Task: find the strain along [001] under uniaxial stress that gives Fe2PO5 (I4_1/amd) a volume per atom of 11.080 Å³, within 0.008 Å³. The answer comes from PBEsol calculations done in Quantum ESPRESSO. A run can be set up at -0.8, 0, +0.8 and +1.6 %, but not at any other setting.

The search starts at 0 %. The result is 11.101 Å³.

The current result is too high, and stretching a crystal usually gives it more volume. The search therefore continues with -0.8 %, which gives 11.061 Å³.

No available setting meets the target. The neighbouring settings -0.8 % and 0 % give results on either side of 11.080 Å³, but both miss the tolerance. Closest is -0.8 %, at 11.061 Å³. Linear interpolation puts the target at about -0.42 %.